### Dependence of the volume per atom of Zn5CdO6 (P3m1) on biaxial strain in the (0001) plane

Target: volume per atom of Zn5CdO6 (P3m1) equal to 13.178 Å³ ± 0.010 Å³, varying the biaxial strain in the (0001) plane. Method: PBE, run in VASP 6.6.1. The set of permitted settings is restricted to -1, -0.5, 0, +0.5 and +1 %.

A first calculation at -0.5 % returns 13.031 Å³. The current result is too low, and stretching a crystal usually gives it more volume. The search therefore moves to +0.5 %. Result: 13.176 Å³. The result lies within the tolerance, so the search ends here.